Runs with PBE+D3 in CP2K 2026.2 are to find the biaxial strain in the (0001) plane at which the mean nearest-neighbour distance of LiCuS (P6_3/mmc) is 2.446 Å, within 0.003 Å. Settings other than 0, +1, +2 and +3 % cannot be run.

Start at 0 %, giving 2.411 Å.

So far the value is too low. It is known that stretching a crystal usually moves its atoms apart, so the next run uses +1 % and gives 2.429 Å.

The last two points, joined by a straight line, give about +1.9 %. Closest available is +2 %, giving 2.446 Å.

The target of 2.446 Å is met within tolerance, so the search stops here.

Each run made so far appears below, in the order it was made.

| strain (%) | mean nearest-neighbour distance (Å) |
|---|---|
| 0 | 2.411 |
| 1 | 2.429 |
| 2 | 2.446 |